Which of these 11 crystals that contain germanium reaches a minimum direct gap of 4.725 eV within 0.200 eV? Running them in turn with r2SCAN+rVV10 in VASP 6.6.1. Note on geometry. Relaxed earlier with PBE, a different method. Each candidate's mean atomic mass is already available. Here it is.

```
candidate    structure  mean atomic mass (u)
MgGeO3             R-3                  29.0
Ti3GeO8           Cmmm                  28.7
MnGeO3             R-3                  35.1
SiGe5             P3m1                  65.2
GeSnTeSe           R3m                  99.5
SiGeO4          C222_1                  27.5
Zr3GeO8          I-42m                  39.5
SiGeN2O             Cc                  28.9
GeO2            rutile                  34.9
SiGeO4            Cmmm                  27.5
Ge5SnTe4Se2         Cm                  95.9
```

We pick using a trend seen before in crystals that contain germanium. Those with a higher mean atomic mass mostly have a smaller minimum direct gap. The trend is not assumed beyond crystals that contain germanium.

Started with Ti3GeO8. Got 1.853 eV. Under target, so lower mean atomic mass next. Candidate SiGeO4 (C222_1), mean atomic mass 27.5 u. Result: 4.890 eV. That matches the target of 4.725 eV. This is the crystal we looked for.